This memo records a search for the share of S replaced by Se at which MgS (rock salt) reaches a band gap of 2.55 eV, give or take 0.05 eV. All runs use r2SCAN in VASP 6.6.1. Only the following settings can be run: 0, 50, 75 and 100 %.

At 50 % the result is 2.82 eV.

This is above the target, but one run alone does not show the trend. The second run, at 100 %, gives 2.45 eV.

A linear estimate from the last two points puts the target near 86 %. I ran the closest setting, 75 %, and got 2.57 eV.

This is close enough to the target of 2.55 eV, and the search ends after three runs.

All runs from the steps above appear below in chronological order.

```
share replaced (%)	band gap (eV)
50	2.82
100	2.45
75	2.57
```